Runs with PET-MAD-S 1.6 in UPET are used to locate the pressure at which the lattice parameter a of Nb4VC5 (R-3m) equals 3.1266 Å, within 0.0010 Å. Runs can be set up at 0, 2, 4 and 6 GPa. Intermediate settings are not possible.

First run at 0 GPa: 3.1354 Å. Value too high at this point. Because pressure usually shortens the lattice parameters, the correction points toward 4 GPa. Run at 4 GPa: 3.1174 Å.

A linear estimate gives about 2.0 GPa. Run at 2 GPa, nearest possible: 3.1264 Å. The target was 3.1266 Å, and this result is within tolerance. Done.

All runs described above are listed below in the order they were made.

```
pressure (GPa)	a (Å)
0	3.1354
4	3.1174
2	3.1264
```